We ask which of 13 crystals that contain germanium has a density of 7.138 g/cm³, within 0.200 g/cm³, and calculate the density one candidate at a time with PBEsol in the unnamed code. The following table lists the mean atomic mass, known beforehand for every candidate.

```
candidate            mean atomic mass (u)
LiGeBO4 (I-4)                          22
Ge2SiN4 (I-42d)                        33
Ru2Ge3SnO9 (P4/mmm)                    46
GeSnO4 (P6_3)                          43
Zr6GeBi2 (P-62m)                      115
Mg4Si2GeSnN8 (P1)                      29
ZrTiGe2O6 (Pmm2)                       38
Ti2Pd3MoGe3 (Amm2)                     81
Mn3Cd2Re3Ge4 (Cmmm)                   103
Ca6GeSnO2 (P4/mmm)                     46
MgNi2Ge (Heusler)                      54
BaAl2AuGe (I4mm)                       92
LaMg2Ge2 (P-3m1)                       67
```

The search draws on earlier results for crystals that contain germanium, in which the density is mostly higher where the mean atomic mass is higher.

The search starts with Ca6GeSnO2 and yields 3.657 g/cm³. The result falls short of the target. We therefore pick BaAl2AuGe, whose mean atomic mass is higher at 92 u, and obtain 7.021 g/cm³. That matches the target of 7.138 g/cm³, and the search stops after two runs.